## The hunt for a set formation energy among crystals that contain aluminium

Among 13 crystals that contain aluminium, the aim is one with a formation energy of -0.6079 eV/atom, give or take 0.0200 eV/atom. The formation energy is calculated with PBEsol in the unnamed plane-wave code for one candidate after another. Previous calculations supply the mean nearest-neighbour distance for all of the candidates, collected here.

| candidate | mean nearest-neighbour distance (Å) |
|---|---|
| Al3Ga4InSbAs7 (Pm) | 2.469 |
| Ca2TaAlO6 (Fm-3m) | 2.048 |
| Zr3Al3Ag2Pd (P-62m) | 2.666 |
| AlGa3AsP3 (Cm) | 2.366 |
| Ti2AlCu (P4/mmm) | 2.695 |
| Zr2AlRh4Sb (R-3m) | 2.640 |
| Al3AsP2 (P-4m2) | 2.389 |
| AlAgHg2S4 (I-42m) | 2.368 |
| Al2Se3 (P6_1) | 2.393 |
| Al2Ga3BN6 (P3m1) | 1.782 |
| ZnAlSeN (R3m) | 2.080 |
| V2AlC (P6_3/mmc) | 2.177 |
| Al4Co3 (C2/m) | 2.395 |

Among crystals that contain aluminium, a larger mean nearest-neighbour distance has mostly gone together with a higher formation energy in earlier results, and that pattern guides the search.

The search starts with Al3Ga4InSbAs7, which gives -0.2863 eV/atom. Since the value is above the target, AlGa3AsP3 follows, its mean nearest-neighbour distance of 2.366 Å being smaller. It returns -0.4199 eV/atom. Joining the last two results with a straight line points to a mean nearest-neighbour distance of roughly 2.221 Å. That makes V2AlC, with 2.177 Å, the next choice. It returns -0.5826 eV/atom. Going by a straight line through the last two results, the target should sit at a mean nearest-neighbour distance of about 2.148 Å. Next comes ZnAlSeN (2.080 Å), giving -0.6027 eV/atom. This is the crystal the search was looking for, found after four runs.